A wanted Fermi velocity among crystals of space group R-3m: work so far

The task is to find, among 8 crystals of space group R-3m, a crystal whose Fermi velocity is 2.82 ×10⁵ m/s to within 0.20 ×10⁵ m/s. Each candidate is calculated separately using SIESTA 5.4.2 with BLYP. I did not relax the structures in this step. They come from an earlier relaxation with PBEsol. Here is the mean atomic mass of every candidate, known in advance.

```json
[
  {"candidate": "Ag3Au", "mean atomic mass (u)": 130.15},
  {"candidate": "CuPt", "mean atomic mass (u)": 129.31},
  {"candidate": "CoNi", "mean atomic mass (u)": 58.81},
  {"candidate": "IrRu3", "mean atomic mass (u)": 123.86},
  {"candidate": "NiPd", "mean atomic mass (u)": 82.56},
  {"candidate": "CoAg", "mean atomic mass (u)": 83.40},
  {"candidate": "RhRu3", "mean atomic mass (u)": 101.53},
  {"candidate": "NiCu", "mean atomic mass (u)": 61.12}
]
```

To choose the next candidate, I relied on earlier results for crystals of space group R-3m: in these, a higher mean atomic mass mostly comes with a higher Fermi velocity.

Starting with RhRu3, I get 5.78 ×10⁵ m/s for the Fermi velocity. Above target, so the next candidate is NiPd, with a lower mean atomic mass of 82.56 u. It gives 2.94 ×10⁵ m/s. This is the crystal I was looking for, so the search ends after two runs.